The question is which biaxial strain in the (0001) plane gives AlAgS2 (P6_3/mmc) a minimum direct gap of 2.057 eV, to within 0.010 eV. I answered it with PBEsol+D3(BJ) calculations in GPAW 26.7.0. Relaxation was done separately, with r2SCAN. Runs are only available at 0, +1, +2 and +3 %.

Starting at 0 %: 1.764 eV. Since the starting run used an extreme setting and fell short, everything left lies on one side of it. +2 % is next and gives 1.982 eV.

A straight line through the last two runs reaches the target at about +2.7 %. The nearest available setting is +3 %, which gives 2.062 eV. That is within the tolerance, so the search stops here.